**Finding the biaxial strain in the (110) plane that gives WSi2 (I4/mmm) a target volume per atom**

This page tracks a search for the biaxial strain in the (110) plane that brings the volume per atom of WSi2 (I4/mmm) to 13.24 Å³ within 0.02 Å³, with each run done in the unnamed plane-wave code at the HSE06 level. The settings open to us are -0.5, 0, +0.5 and +1 %, and no runs are possible in between.

A first run at 0 % comes out at 13.36 Å³. Our current value is too high. Physics points the way here: stretching a crystal usually gives it more volume. Following that, we moved to −0.5 % and obtained 13.25 Å³. This lies within the tolerance of the target, so the search ends here, after two runs.